Calculations with PET-OMat-S, run in UPET 0.3.1, were set up to find the biaxial strain in the (11-20) plane at which the density of MgZn3O4 (P3m1) reached 4.718 g/cm³, give or take 0.010 g/cm³. Only a fixed set of settings was available for the simulations: -2.4, -1.2, 0, +1.2 and +2.4 %.

A first calculation at 0 % yielded 4.775 g/cm³. The value so far was too high. Since stretching a crystal usually lowers its density, the next run used +2.4 %, which gave 4.656 g/cm³.

A straight line through the last two runs reached the target at about +1.1 %. The nearest available setting was +1.2 %, which gave 4.715 g/cm³. This result fell within the tolerance, so no further runs were needed. In all, the search took three runs.